**Screening of crystals that contain selenium for a given formation energy**

Which of 12 crystals that contain selenium has a formation energy of -0.1128 eV/atom, within 0.0200 eV/atom? Formation energy is calculated for one candidate at a time with PET-OMat-S in UPET 0.3.1. Each candidate is listed with its known mean atomic mass.

```
candidate    structure  mean atomic mass (u)
Zn5HgTe4Se2       P3m1                   100
CdSn2Te2Se        P3m1                   114
MgZnSe2         Pmc2_1                    62
ZnCdSeS            R3m                    72
Cd2TeSe         P6_3mc                   108
MgHg3Ge2Se8         C2                   100
MnCdTeSe          P3m1                    93
Sn2SeS          P4/mmm                    87
Bi2SbSe3         P-3m1                   129
Ba2AlAsSe6      P4/mmm                    85
MgCu2SnSe4       I-42m                    73
Cd5Te2Se2S          Cm                   101
```

In earlier results for crystals that contain selenium, mean atomic mass and formation energy mostly rise together: a higher mean atomic mass means a higher formation energy. This informs which candidate is tried.

The first candidate is Sn2SeS. Its formation energy is -0.4187 eV/atom. This is too low, so a crystal with a higher mean atomic mass is next: CdSn2Te2Se, with 114 u. It gives -0.3394 eV/atom. The value is too low. Bi2SbSe3, whose mean atomic mass is higher at 129 u, is calculated next and gives -0.1263 eV/atom. Search complete: this crystal meets -0.1128 eV/atom.